The aim is to establish, by PBE+D3(BJ) calculations in Quantum ESPRESSO, the pressure at which the lattice parameter a of B2PN (P-6m2) equals 2.902 Å to within 0.001 Å. Runs are limited to 0, 1, 2 and 4 GPa, and no intermediate settings are available.

At 0 GPa the result is 2.911 Å.

The result stands too high, and pressure usually shortens the lattice parameters. On that basis 1 GPa is chosen next and gives 2.907 Å.

Drawing a straight line through the two most recent results puts the target near 2.2 GPa. At 2 GPa, the closest available setting, the result is 2.902 Å.

The value falls within tolerance, which concludes the search after three runs.